# Searching crystals that contain phosphorus for a target band gap

This record asks which of 9 crystals that contain phosphorus has a band gap of 2.5 eV, to within 0.1 eV. The band gap is calculated for one candidate at a time with B3PW91 in PySCF. The crystal structures had been relaxed beforehand with PBEsol, not with the method used for these calculations. Known values of mean atomic mass for all candidates:

```
candidate          mean atomic mass (u)
Al4AsP3 (P-43m)                    34.5
AlGaIn2P4 (P3m1)                   56.3
GaIn2AsP2 (Imm2)                   72.7
Al3AsP2 (I-4m2)                    36.3
AlCuAs2P2 (C2)                     50.4
GaBSbP (P3m1)                      58.3
In4As3P (Amm2)                     89.4
B2PN (P3m1)                        16.7
InP (zinc blende)                  72.9
```

Among crystals that contain phosphorus, a higher mean atomic mass has mostly gone with a smaller band gap in earlier results. The search used this as a guide.

First candidate: AlGaIn2P4, 2.0 eV. To bring the value up, a candidate with a lower mean atomic mass is needed. Al4AsP3, whose mean atomic mass is 34.5 u, gives 2.5 eV. The search ends with this crystal, whose result is within the tolerance.